Using rev-vdW-DF2 in CP2K, we seek the pressure for which the lattice parameter a of TaMoTe2S2 (P3m1) comes to 3.4029 Å, allowing a tolerance of 0.0020 Å. Because the runs could be performed only at 0, 1, 2 and 3 GPa, the search for the wanted value is restricted to these settings.

The first run, at 0 GPa, gives 3.4418 Å. The value so far was too high. Because pressure usually shortens the lattice parameters, the next run used 1 GPa, which gave 3.4277 Å. Drawing a straight line through the last two results places the target near 2.8 GPa. The run at 3 GPa, the nearest possible setting, gives 3.4016 Å. That is close enough to the target of 3.4029 Å, and the search is complete after three runs.

The following table summarizes each of the runs described above, listed in the order they were made.

```
pressure (GPa)   a (Å)
0               3.4418
1               3.4277
3               3.4016
```